This search covers 16 point defects in crystals that contain selenium and targets a substitution energy of −0.36 eV within 0.09 eV. The substitution energy is calculated for each candidate in turn, with optB88-vdW in CP2K 2026.2. Earlier calculations give the change in volume per atom of each candidate, listed below.

```
candidate     crystal structure                                                               defect  change in volume (%)
PdTeSe                     P3m1                                            S-doped, cell of 27 atoms                −0.709
Ge2SnTe2Se                 P3m1                                           Ga-doped, cell of 24 atoms                −0.533
Hf2TeSe2S                  P3m1                                           As-doped, cell of 24 atoms                −1.539
WMoTeSe3                     Cm                                           Sb-doped, cell of 24 atoms                 1.240
SnSe2                 CdI2 type                                           Rh-doped, cell of 27 atoms                −3.851
Hf2SeS3                    P3m1                                           In-doped, cell of 24 atoms                 0.062
PtSn2Se5S                  P3m1                                           As-doped, cell of 36 atoms                −0.234
PtSnSe4                   P-3m1                                           Ga-doped, cell of 24 atoms                −3.602
PbSe                  rock salt                                            S-doped, cell of 32 atoms                −0.595
Cd3Hg2Te3Se2                R3m                                           Bi-doped, cell of 30 atoms                 0.483
ZrTiSe4                    P2/m  La-doped, +2.4% biaxial strain in the (100) plane, cell of 24 atoms                 0.431
TaWTe2Se2                  P3m1                                           Cl-doped, cell of 24 atoms                −1.345
W3MoTe4Se4                   Pm                                           As-doped, cell of 24 atoms                −3.373
NbSnSe2S2                  P3m1                                           Ta-doped, cell of 24 atoms                −0.013
HfTaSe4                   P-3m1                                            S-doped, cell of 24 atoms                −0.792
W3MoTe2Se6                 Pmm2                                            I-doped, cell of 24 atoms                −0.306
```

In earlier results for point defects in crystals that contain selenium, candidates with a larger change in volume per atom were mostly those with a higher substitution energy. This informs which one we try next.

The first result, for As-doped Hf2TeSe2S, is 0.82 eV.

The result is above the target. Next is As-doped W3MoTe4Se4, with a smaller change in volume per atom of −3.373 %, giving 0.50 eV.

The value is above the target. The next candidate should have a smaller change in volume per atom. Rh-doped SnSe2 has −3.851 %, and it gives −0.39 eV.

This is the crystal we were after, which completes the search.